Calculations with PET-MAD-S 1.6 in UPET 0.3.1 are used to find a thickness of a film with (100) faces for ZnSnN2 (Pca2_1). At that setting, the mean nearest-neighbour distance should equal 1.9728 Å within 0.0030 Å. Only the settings 5.9, 8.9, 11.8 and 14.8 Å can be computed. Values between them are not available.

We begin at 14.8 Å. The result is 1.9937 Å.
The value from the first run is too high. That run used the outermost setting, so nothing lies further in that direction. We therefore turn to 11.8 Å, and obtain 1.9856 Å.
Progress was made, but not enough. Moving further, to 8.9 Å, we obtain 1.9713 Å.
This is within the tolerance. No further run is needed.